### Which of the crystals of space group R-3m has the wanted band gap

The target is a band gap of 0.69 eV, within 0.09 eV. There are 12 crystals of space group R-3m to choose from. Candidates are calculated one by one, using r2SCAN in GPAW. These calculations used fixed structures. They had been relaxed earlier with PBE. Each candidate comes with a known mean atomic mass. The values are listed here.

| candidate | mean atomic mass (u) |
|---|---|
| CuPt | 129 |
| Li2ICl | 44 |
| In2AsP | 84 |
| Li4CdP2 | 29 |
| AlAuO2 | 64 |
| TiTaSi2 | 71 |
| GeC | 42 |
| Ti8C5 | 34 |
| AlCuO2 | 31 |
| ScInN2 | 47 |
| AlAgO2 | 42 |
| Bi | 209 |

Earlier results for crystals of space group R-3m show a trend. Those with a higher mean atomic mass mostly have a smaller band gap. This guides the choice.

First comes TiTaSi2. Its result is 0.00 eV. The value is too low. The next crystal, GeC, has a lower mean atomic mass: 42 u. It gives 0.68 eV. The value lies within the tolerance. The crystal we wanted has been found.